Using PBE+D3(BJ) in VASP, we look for the strain along [1-100] under uniaxial stress that gives ReMo3S8 (P-6m2) a volume per atom of 16.823 Å³, within 0.020 Å³. Only a discrete set of settings can be examined here, namely -4.5, -3, -1.5 and 0 %.

The search starts at 0 %, where the calculation gives 17.132 Å³. The value so far is too high. Since stretching a crystal usually gives it more volume, the next setting lies on the side that corrects this, and it is −3 %. It gives 16.812 Å³.

This is close enough to the target, and no further run is needed. Exactly 16.823 Å³ would lie, by interpolation between the runs, at about −2.90 %.